Among 12 crystals of space group P-31m, a crystal with a formation energy of −1.3235 eV/atom, within 0.0400 eV/atom, is sought. The candidates are calculated individually with rVV10 in the unnamed plane-wave code. Values of the volume per atom, known from earlier calculations, are listed for all candidates below.

\begin{tabular}{lr}
\hline
candidate & volume per atom (Å³) \\
\hline
AlSiTe3 & 29.92 \\
GaGeTe3 & 31.02 \\
AlSnTe3 & 33.29 \\
ScSiTe3 & 31.12 \\
VMoI6 & 34.95 \\
AlGeTe3 & 30.81 \\
AlPbTe3 & 33.01 \\
ScSiSe3 & 24.90 \\
VMoBr6 & 27.97 \\
HfTi2Se6 & 23.59 \\
ScSiS3 & 21.66 \\
InGeTe3 & 32.98 \\
\hline
\end{tabular}

For crystals of space group P-31m, previous results indicate that the formation energy is mostly higher where the volume per atom is larger. The choice of candidates is guided accordingly.

For the first candidate, HfTi2Se6, the formation energy comes out as −1.1351 eV/atom. The value lies above the target. Moving to a smaller volume per atom, the next choice is ScSiS3 (volume per atom: 21.66 Å³), with the result −1.3460 eV/atom. Since the value is sufficiently close to the target of −1.3235 eV/atom, this is the crystal that was being looked for. The search required two runs.